My target is a mean nearest-neighbour distance of 2.739 Å for In5Sb2As3 (I-4m2), with a tolerance of 0.001 Å. I vary the biaxial strain in the (001) plane and calculate each setting with MACE-MPA-0 in MACE 0.3.16. For this question I am limited to the settings -2.4, -1.6, -0.8 and 0 %, and I cannot place runs between them.

I started at -1.6 %, which gives 2.732 Å.

The value so far was too low. Since stretching a crystal usually moves its atoms apart, I moved to 0 %, on the side this points to, and obtained 2.742 Å.

The linear estimate from the last two runs is about -0.48 %. At -0.8 %, the nearest setting I can use, the result is 2.737 Å.

Neither -0.8 % nor 0 % gives a result within the tolerance, although they are neighbouring settings and the target of 2.739 Å lies between their results. The nearest I can get is -0.8 %, with 2.737 Å. By a straight line between the two results, the target would be reached at about -0.48 %.